This workflow looks for the biaxial strain in the (001) plane that brings the maximum zone-centre phonon frequency without LO shift of Y2ZnRh (P4/mmm) to 184.0 cm⁻¹, with a tolerance of 0.8 cm⁻¹. The calculations use PBE in VASP 6.6.1. Runs are available only at the following settings: -3, -1.5, 0, +1.5 and +3 %.

The first run, at 0 %, gives 178.5 cm⁻¹.

That is lower than needed. To find out which way to go, a second run is made at +1.5 %, with the result 181.9 cm⁻¹.

A straight line through the last two runs reaches the target at about +2.4 %. The nearest available setting is +3 %, which gives 185.7 cm⁻¹.

At this point the search stops with no match. The results for +1.5 % and +3 % enclose the target of 184.0 cm⁻¹, but both lie outside the tolerance, and no setting exists between them. The closest result belongs to +3 %, which gives 185.7 cm⁻¹. A straight line through the two results meets the target at about +2.3 %.